Here the biaxial strain in the (110) plane is varied until the calculated mean nearest-neighbour distance of InSb (zinc blende) lies within 0.004 Å of 2.822 Å. All runs use HSE06 in VASP 6.6.1. The available settings are -1, 0, +1 and +2 %, and runs at any other setting are not possible.

A first calculation at 0 % yields 2.834 Å. It is known that stretching a crystal usually moves its atoms apart. With the value so far too high, the workflow continues on the side this indicates and calculates -1 %, which yields 2.815 Å. No available setting meets the tolerance. The target of 2.822 Å lies between the results of the neighbouring settings -1 % and 0 %, but both miss it by too much. Of the two, -1 % comes closest with 2.815 Å, and linear interpolation places the target at roughly -0.6 %.